Screening crystals that contain niobium by formation energy

This search runs through 14 crystals that contain niobium, one calculation at a time, until one has a formation energy of -0.924 eV/atom, within 0.100 eV/atom. All calculations use MS2 in VASP. To guide the choice, the table below gives the mean atomic mass of each candidate, which is known in advance.

```
candidate,structure,mean atomic mass (u)
NbMo,Cmmm,94.43
NbAlO4,P-4m2,30.65
TaNb,Cmmm,136.93
NbW,Cmmm,138.37
Na2TaNbO6,R-3,41.58
NaNbO3,cubic perovskite,32.78
NbC,NiAs type,52.46
Nb3Sn,Pm-3n,99.36
LiNbS3,R3c,39.21
K2SrNb2O7,I4/mmm,38.64
Li2TaNbO6,P4/m,38.37
NbMo2,P4/mmm,94.94
TaNbW2,P4/mmm,160.38
NbAl3Ni2,P4/mmm,48.54
```

In earlier results for crystals that contain niobium, the mean atomic mass and the formation energy have mostly risen together, so that a higher mean atomic mass meant a higher formation energy. The search follows this trend.

For K2SrNb2O7, tried first, the formation energy is -2.679 eV/atom.

The result is below the target. Turning to a crystal with a higher mean atomic mass, we pick NbMo2 (94.94 u) and get -0.108 eV/atom.

This is too high, so the next candidate should have a lower mean atomic mass: NbC, with 52.46 u. It gives -0.365 eV/atom.

The result is above the target. Turning to a crystal with a lower mean atomic mass, we pick LiNbS3 (39.21 u) and get -0.943 eV/atom.

That result lies within the tolerance, which makes this crystal the one being sought. The search ends after four runs.